**Finding the biaxial strain in the (001) plane that gives Cd4SeS3 (Cm) a chosen band gap**

For Cd4SeS3 (Cm), the question is which biaxial strain in the (001) plane gives a band gap of 1.61 eV within 0.01 eV. It is answered with HSE06@PBE calculations, run in GPAW. Before these calculations, the structures were relaxed with PBE. For this question the available settings are -4.5, -3, -1.5 and 0 %. No other values can be computed.

A first run is made at 0 %. It gives 1.72 eV. The search began at the edge of the available settings, where the result came out too high. This leaves one direction open, and the run with -3 % gives 1.67 eV.

Moving on in the same direction, the next run at -4.5 % gives 1.61 eV. This meets the target of 1.61 eV within the tolerance, and no further runs are needed.